Finding the pressure that gives MgAl2O4 (spinel) a target isotopically pure lattice thermal conductivity at 300 K

At which pressure does the isotopically pure lattice thermal conductivity at 300 K of MgAl2O4 (spinel) come to 36.7 W/(m K), within 0.3 W/(m K)? To answer this, PBEsol calculations are run in VASP at several settings. Runs are available only at the following settings: 0, 1.5, 3 and 4.5 GPa.

The first run, at 0 GPa, gives 34.8 W/(m K).

With the first run at the edge of the available settings already too low, the search can only continue in one direction. It proceeds to 3 GPa, where the result is 38.3 W/(m K).

From the last two runs, a linear estimate puts the target at about 1.6 GPa. The run is made at 1.5 GPa, the nearest available setting, and gives 36.5 W/(m K).

That is close enough to the target of 36.7 W/(m K), and the search stops after three runs.